# Finding the share of Cl replaced by Br that gives CuCl (zinc blende) the wanted longitudinal speed of sound

Question: at which share of Cl replaced by Br does CuCl (zinc blende) reach a longitudinal speed of sound of 3.969 km/s, to within 0.030 km/s? The answer comes from LDA calculations run in SIESTA. Runs exist for 0, 25, 50, 75 and 100 % and for no other settings.

Starting at 100 %, we get 3.662 km/s.

At the end of the range, the first run gave a value that is too low. That leaves settings on one side only. Next is 50 %, which gives 3.962 km/s. That is within the tolerance, so the search stops here.